## Reaching a chosen mean nearest-neighbour distance in BaSrTi2O6 (Fm-3m) by adjusting strain along [111] under uniaxial stress

Our aim is to tune the strain along [111] under uniaxial stress until the mean nearest-neighbour distance of BaSrTi2O6 (Fm-3m) equals 2.1418 Å within 0.0004 Å, with every step computed using rigid-ion Morse in LAMMPS. The settings available for the runs are limited to -0.75, 0, +0.75 and +1.5 %.

Starting at 0 %, we obtain 2.1465 Å. The result up to this point is too high. It is known that stretching a crystal usually moves its atoms apart, so the setting has to be shifted accordingly, and with -0.75 % the calculation gives 2.1416 Å. This lies within the tolerance of the target, so the search ends here. The runs, interpolated, put the setting for exactly 2.1418 Å at approximately -0.719 %.